### Finding the biaxial strain in the (001) plane that gives Ga2TeS2 (I4_1md) a chosen band gap

The task is to find the biaxial strain in the (001) plane at which Ga2TeS2 (I4_1md) has a band gap of 1.83 eV. A result within 0.01 eV counts. We use PBEsol in VASP 6.6.1. The answer must come from the settings we can actually run. Those are -3.6, -2.4, -1.2 and 0 %, and only those.

We start at -1.2 %. The result is 1.91 eV. That is too high. One run does not tell us which way to go. So we make a second run, at 0 %. It gives 1.96 eV. A linear estimate gives about -3.1 %. We pick -3.6 %, the closest available setting. The run gives 1.74 eV. Draw a straight line through the last two runs. It reaches the target at about -2.1 %. The nearest available setting is -2.4 %. It gives 1.83 eV. The result lies within the tolerance. The search is over after four runs.